The workflow varies the pressure for Lu2ScAlO6 (I4/m). It stops when the calculated volume per atom is within 0.020 Å³ of 10.628 Å³. All runs use r2SCAN in VASP. Calculations are restricted to the settings 0, 3, 6 and 9 GPa.

The search starts at 3 GPa. The result is 10.797 Å³.

The value so far is too high. Since pressure lowers the volume per atom, the next setting is taken from the side this points to. That setting is 9 GPa. It gives 10.499 Å³.

The linear estimate through the two latest points is 6.4 GPa. Rounded to an available setting, this is 6 GPa. The calculation there gives 10.641 Å³.

The result is close enough to the target. The search finishes after three runs.